Which of the crystals of space group Immm has the wanted formation energy?

The question is which of 13 crystals of space group Immm has a formation energy of -0.65 eV/atom, within 0.03 eV/atom. It is answered by calculating the formation energy of the candidates one by one, with PBEsol in VASP. Earlier calculations have provided the mean nearest-neighbour distance of all candidates. They are collected in the following table.

\begin{tabular}{lr}
\hline
candidate & mean nearest-neighbour distance (Å) \\
\hline
Ta2Nb3P5 & 2.457 \\
Li9Sb2As & 2.680 \\
K2SnO2 & 2.423 \\
Ta3B4 & 2.059 \\
TiSi2 & 2.625 \\
Hf2VC3 & 2.196 \\
Ca3Al2Si2 & 2.762 \\
Hf2TaC3 & 2.257 \\
Co2NiSi6 & 2.297 \\
Zr2TiN3 & 2.198 \\
KAg2Cl3 & 2.700 \\
Hf2NbC3 & 2.263 \\
Ni2Mo & 2.519 \\
\hline
\end{tabular}

Earlier results for crystals of space group Immm show that those with a larger mean nearest-neighbour distance mostly have a higher formation energy. This is used to guide the choice of the next candidate.

The calculation is first made for Ca3Al2Si2, giving -0.44 eV/atom. A smaller mean nearest-neighbour distance should bring the value down, so Li9Sb2As is chosen, with 2.680 Å. Its result is -0.66 eV/atom. This crystal is therefore the one that was looked for, and the search is complete.